At what pressure does the Fermi velocity of HfRh3 (Cu3Au type) come to 5.03 ×10⁵ m/s, within 0.02 ×10⁵ m/s? Calculations with rSCAN in VASP provide the answer. Only a fixed set of settings could be run, namely 0, 5, 10, 15 and 20 GPa.

A first run at 0 GPa resulted in 4.70 ×10⁵ m/s. Since the first result, taken at the outermost setting, was too low, only one direction was left to explore. The next run used 5 GPa and returned 4.82 ×10⁵ m/s. A linear estimate from the last two results puts the target near 13.7 GPa. I used the closest available setting, 15 GPa, which gave 5.03 ×10⁵ m/s. The result meets the target of 5.03 ×10⁵ m/s within the tolerance, which ended the search after three runs.

All of the calculations discussed above are summarised in the following table in order of execution.

| pressure (GPa) | mean Fermi velocity (×10⁵ m/s) |
|---|---|
| 0 | 4.70 |
| 5 | 4.82 |
| 15 | 5.03 |